This search looked for the strain along [100] under uniaxial stress that brought the density of MgAl2Ga2CdO8 (Imm2) to 5.223 g/cm³, with a tolerance of 0.004 g/cm³, using r2SCAN in VASP. Only the settings -2, -1, 0, +1 and +2 % were available for the runs.

At 0 %, the first run gave 5.178 g/cm³. Because stretching a crystal usually lowers its density, a result that was too low indicated which side to search next. The workflow ran -1 % and obtained 5.200 g/cm³.

The last two runs, joined by a straight line, pointed to about -2.0 %. At -2 %, the closest available setting, the result was 5.223 g/cm³. The run at -2 % gave 5.223 g/cm³, which met the target of 5.223 g/cm³. The search took three runs.